**Adjusting the biaxial strain in the (001) plane to reach a wanted in-plane stress in HfTiB2 (P2_1/m)**

The task is to find the biaxial strain in the (001) plane that brings the in-plane stress of HfTiB2 (P2_1/m) to -2.5 GPa, within 0.4 GPa. Each run is a calculation with PBE in Quantum ESPRESSO. The calculations are limited to the settings -1, -0.5, +0.5 and +1 %.

At +0.5 %, the calculation gives 2.2 GPa. We have a value that is too high. It is known that more stretching needs more tensile stress. That points the search toward -0.5 %. With -0.5 % we obtain -2.3 GPa. That is close enough to -2.5 GPa. No further run is needed.